Calculations with PBEsol in VASP 6.6.1 determine the biaxial strain in the (001) plane at which Si3Ge4Sn (P-43m) has an in-plane stress of 1.1 GPa, to within 0.3 GPa. The available settings are limited to -2, -1, +1 and +2 %.

First run, at -1 %: -1.3 GPa. The value is too low. Since more stretching needs more tensile stress, the next setting is +1 %, which gives 1.2 GPa. This meets the target of 1.1 GPa within tolerance, so no further runs are needed. Interpolation between runs puts exactly 1.1 GPa at about +0.92 %.